This memo records a search for the biaxial strain in the (0001) plane at which TiSnPb2O6 (R3m) has a band gap of 2.617 eV, within 0.010 eV, using PBEsol in Quantum ESPRESSO. Before these calculations, all structures had been relaxed with PBE. The accessible settings are limited to -2, -1, 0, +1 and +2 %.

Starting at +1 %, the calculation gives 2.452 eV. With the value too low and no direction yet known, the next setting is -1 %. Result: 2.584 eV.

The result moved toward the target but did not reach it, so the search continues to -2 %, which gives 2.614 eV. This is within tolerance of the target, and the search ends.